At which strain along [001] under uniaxial stress does the density of Cs2AgAuCl6 (I4/mmm) come to 4.55 g/cm³, within 0.01 g/cm³? This is determined by calculations with PBEsol in VASP 6.6.1. Calculations are restricted to the settings 0, +0.8, +1.6 and +2.4 %.

The first run, at +2.4 %, gives 4.49 g/cm³. Status: the value is too low. It is known that stretching a crystal usually lowers its density. Setting +0.8 % lies on the side this indicates, and its result is 4.55 g/cm³. The search ends here, since the result is close enough to the target. Total: two runs.